**Search over biaxial strain in its plane for a target mean nearest-neighbour distance of Sb2TeSeS (single layer)**

The aim was to find the biaxial strain in its plane at which the mean nearest-neighbour distance of Sb2TeSeS (single layer) reached 2.9012 Å, within 0.0020 Å. This was answered with PBE+D3(BJ) calculations in CP2K. No runs were possible between or beyond the listed settings, which were 0, +1.5, +3 and +4.5 %.

A first run at 0 % gave 2.8616 Å. Because stretching a crystal usually moves its atoms apart and the value so far was too low, the setting +1.5 % was tried next. It gave 2.8747 Å. A linear estimate from the last two runs put the target at about +4.5 %. The run was made at +4.5 %, the nearest available, and gave 2.9020 Å. This was within the tolerance, and the search ended after three runs.